**Tuning ZnO (wurtzite) to a target linear thermal expansion coefficient at 300 K by way of the share of Zn replaced by Mg**

Goal: find the share of Zn replaced by Mg at which the linear thermal expansion coefficient at 300 K of ZnO (wurtzite) reaches 3.23 ×10⁻⁶/K, within 0.07 ×10⁻⁶/K. Calculations with PET-OMAD-S in UPET answer this. We can run at 0, 25, 50, 75 and 100 %, nothing in between.

A first calculation at 50 % yields 3.40 ×10⁻⁶/K. Too high, with no direction known from one run. Second run at 25 %: 3.39 ×10⁻⁶/K.

Not far enough yet. The next run, further along at 0 %, gives 3.19 ×10⁻⁶/K. This is within the tolerance, so the search ends. An interpolation between runs puts exactly 3.23 ×10⁻⁶/K at about 5.0 %.